The biaxial strain in the (001) plane at which Zr2NiP (P2_1/m) reaches a target volume per atom

At which biaxial strain in the (001) plane does the volume per atom of Zr2NiP (P2_1/m) come to 17.25 Å³, within 0.02 Å³? We determine this with PBE in VASP. Only the settings 0, +0.8, +1.6 and +2.4 % are open to calculation.

A first calculation at +1.6 % gives 17.11 Å³. The value so far is too low. Since stretching a crystal usually gives it more volume, the next run moves to +2.4 %, which gives 17.26 Å³. This is close enough to the target of 17.25 Å³, which ends the search after two runs.